At what strain along [001] under uniaxial stress does the mean nearest-neighbour distance of NaZnP (P4/nmm) reach 2.6220 Å, within 0.0020 Å? Calculations with PET-OMAD-S in UPET answer this. Only a limited set of settings is available. It consists of -3, -1.5, 0, +1.5 and +3 %.

The first run, at −3 %, gives 2.6032 Å. We know that stretching a crystal usually moves its atoms apart. The current value is too low. This points to 0 % as the next setting. The result is 2.6403 Å. Next comes a linear estimate. The last two runs point to about −1.5 %. At −1.5 %, the closest setting, the result is 2.6210 Å. Target reached: −1.5 % gives 2.6210 Å. The search needed three runs.

The table below lists every run described above, in the order in which it was made.

```
strain (%)  mean nearest-neighbour distance (Å)
−3                                       2.6032
0                                        2.6403
−1.5                                     2.6210
```